Here we look for the thickness of a film with (110) faces at which the minimum direct gap of InN (zinc blende) equals 0.780 eV, within 0.050 eV, based on PBE calculations in SIESTA. Runs are available only at the following settings: 3.5, 7.1, 10.6 and 14.1 Å.

A first run at 3.5 Å yields 1.396 eV. Since the first value, taken at one end of the available settings, was too high, the remaining candidates all lie on a single side. Next comes 10.6 Å, and it gives 0.494 eV.

The target sits between what 3.5 Å and 10.6 Å give, so the run at 7.1 Å comes next and yields 0.779 eV. The result lies within the tolerance, and the search is finished.